To find at which share of Si replaced by Ge the lattice parameter c of Pt2Si (I4/mmm) comes to 6.13 Å, within 0.03 Å, we ran calculations with PBEsol in VASP. Runs are possible at 0, 25, 50, 75 and 100 % and at no other setting.

At 0 %, the first calculation gives 5.94 Å. The starting setting sat at the edge of what is available, and the value it produced is too low. That leaves only settings on one side. Running 25 % next gives 6.01 Å. A straight line through the last two runs reaches the target at about 68 %. The nearest available setting is 75 %, which gives 6.20 Å. A linear estimate from the last two runs puts the target at about 57 %. We run the nearest available setting, 50 %, and get 6.07 Å. The search ends without a setting inside the tolerance. Settings 50 % and 75 % are neighbours, and their results bracket 6.13 Å without either falling within range. Of the two, 50 % comes closest with 6.07 Å. Interpolating linearly between them puts the target at about 62 %.